The density of SiC3 (R3m) as a function of biaxial strain in the (0001) plane

For SiC3 (R3m), the density depends on the biaxial strain in the (0001) plane. We look for the setting that gives 3.255 g/cm³, within 0.007 g/cm³, using PBEsol in VASP 6.6.1. Runs can only be made at -0.75, 0, +0.75 and +1.5 %.

At -0.75 %, the starting point, the value comes out as 3.349 g/cm³. Here the result is too high. Since stretching a crystal usually lowers its density, we can tell where to look rather than guess. The next run uses 0 %, and it yields 3.304 g/cm³. The last two runs define a straight line. It meets the target at about +0.82 %, so we take the nearest setting, +0.75 %. The result is 3.260 g/cm³. This is within the tolerance of the target, so the search ends after three runs.